Screening of crystals of two elements for a target value of effective electron mass

Among 10 crystals of two elements, a crystal with an effective electron mass of 0.31 mₑ ± 0.02 mₑ is sought. Candidates are calculated one after another using SIESTA 5.4.2 at the AM05 level. Earlier calculations provide the band gap for every candidate, as shown below.

| candidate | band gap (eV) |
|---|---|
| AgBr (rock salt) | 0.9 |
| CaO (rock salt) | 3.6 |
| InP (wurtzite) | 0.7 |
| GaP (wurtzite) | 1.3 |
| Al2O3 (C2/m) | 4.4 |
| AlP (wurtzite) | 1.9 |
| GaN (wurtzite) | 1.9 |
| CsF (rock salt) | 5.4 |
| SiO2 (P6_222) | 5.7 |
| Na2Te (antifluorite) | 2.1 |

In earlier results for crystals of two elements, the band gap and the effective electron mass mostly rise together: a larger band gap goes with a larger effective electron mass. This trend is used in selecting the next candidate. A first calculation for CaO gave an effective electron mass of 0.54 mₑ. To bring the value down, the search moved to a smaller band gap: AlP, with 1.9 eV, gave 0.32 mₑ. The result lies within the tolerance, and the crystal is taken as the one that was looked for.